The aim is to find which of 8 films with (001) faces that contain arsenic has a density of states near the Fermi level of 0.09 states/eV per atom, to within 0.01 states/eV per atom. The density of states near the Fermi level is calculated with PBE in GPAW, one candidate at a time. The following table lists the mean nearest-neighbour distance of the candidates, drawn from calculations carried out earlier.

```
candidate,crystal structure,film,mean nearest-neighbour distance (Å)
FeMo2As3(001),–,"10 Å, Fe at the surface",2.4525
YAs(001),rock salt,17.5 Å,2.8795
Cu2As(001),P4/nmm,5.9 Å,2.5929
InAs(001),rock salt,14.4 Å,2.8293
NbMo2As3(001),–,"10 Å, Nb at the surface",2.5220
AlAs(001),–,"8 Å, Al at the surface",2.5974
TaMo2As3(001),–,"10 Å, Ta at the surface",2.5236
AlGa2As3(001),–,"8 Å, Ga at the surface",2.6387
```

The choice is guided by earlier results for films with (001) faces that contain arsenic: within that group, those with a larger mean nearest-neighbour distance mostly show a lower density of states near the Fermi level.

Beginning with Cu2As(001), the result is 0.47 states/eV per atom.

The value is too high. A crystal with a larger mean nearest-neighbour distance is taken next, InAs(001) (2.8293 Å), and gives 0.64 states/eV per atom.

This goes against the rule of thumb: InAs(001) lies further from the target, showing that mean nearest-neighbour distance is not the whole story. The search goes on. Since the result exceeds the target, YAs(001) is chosen next for its larger mean nearest-neighbour distance of 2.8795 Å. Its value is 0.09 states/eV per atom.

This crystal matches the target within the tolerance and is the one sought.